The question is which of 11 chlorine-doped crystals has a change in volume per atom of 2.185 %, within 0.100 %. The change in volume per atom is calculated with PBEsol in the unnamed plane-wave code, one candidate at a time.

From earlier calculations, the distance to the site's neighbours of each candidate is already known:

```
candidate    crystal structure                      defect  mean distance to neighbours (Å)
Sn4Pb2Se3S3                 Pm  Cl-doped, cell of 24 atoms                             3.05
Zr2HfN3                  P-3m1  Cl-doped, cell of 24 atoms                             2.50
CdCuAgSiS4                 I-4  Cl-doped, cell of 32 atoms                             2.84
Zn2CdS3                  I-4m2  Cl-doped, cell of 30 atoms                             2.62
MnCdSe2                     Cm  Cl-doped, cell of 32 atoms                             2.69
WPbO4                   I4_1/a  Cl-doped, cell of 24 atoms                             2.37
AlInO3                     R32  Cl-doped, cell of 40 atoms                             2.36
ZnCdHgS3                    Cm  Cl-doped, cell of 36 atoms                             2.76
Zr5S8                     R-3m  Cl-doped, cell of 52 atoms                             2.73
SnO2                  P4_2/mnm  Cl-doped, cell of 48 atoms                             2.44
ZnAg2GeSe4                 I-4  Cl-doped, cell of 32 atoms                             2.66
```

For chlorine-doped crystals, earlier results suggest that a larger distance to the site's neighbours usually comes with a smaller change in volume per atom, so the choice follows that trend. The first candidate is Cl-doped AlInO3, and its change in volume per atom comes out as 4.136 %. With the last result too high, Cl-doped Zn2CdS3 follows (distance to the site's neighbours 2.62 Å, which is larger), and it gives 2.130 %. Close enough: this is the crystal that was wanted.